The task: find, among 10 films that contain sodium, a crystal whose surface energy is 0.627 J/m² within 0.020 J/m². We run PET-MAD-S 1.6+D3(BJ) in UPET, one candidate at a time.

The table shows the mean nearest-neighbour distance of every candidate, taken from earlier calculations.

| candidate | crystal structure | film | mean nearest-neighbour distance (Å) |
|---|---|---|---|
| Na3Li3I2Cl4(110) | P2/m | 10.4 Å | 2.47 |
| NaSnN(11-20) | P6_3mc | 6.6 Å | 2.14 |
| NaLi2Sc3N3Cl3(010) | Cm | 15.0 Å | 2.19 |
| Na6BiSb(11-20) | P-6m2 | 13.4 Å | 3.06 |
| NaBiS2(010) | Fdd2 | 8.7 Å | 2.65 |
| NaS(11-20) | P6_3/mmc | 6.7 Å | 2.44 |
| NaBr(110) | rock salt | 16.7 Å | 2.90 |
| NaF(001) | rock salt | 6.9 Å | 2.28 |
| Na2PdC2(11-20) | P-3m1 | 6.7 Å | 1.89 |
| Na4ZnCdS4(001) | I222 | 16.3 Å | 2.54 |

Earlier results for films that contain sodium show that those with a larger mean nearest-neighbour distance mostly have a lower surface energy. We use this to choose the next candidate.

For Na4ZnCdS4(001), the first candidate, the surface energy is 0.467 J/m².

Too low. We move to a smaller mean nearest-neighbour distance and take NaS(11-20), with 2.44 Å, which gives 0.630 J/m².

That matches the target 0.627 J/m² within the tolerance, so this is the crystal we wanted.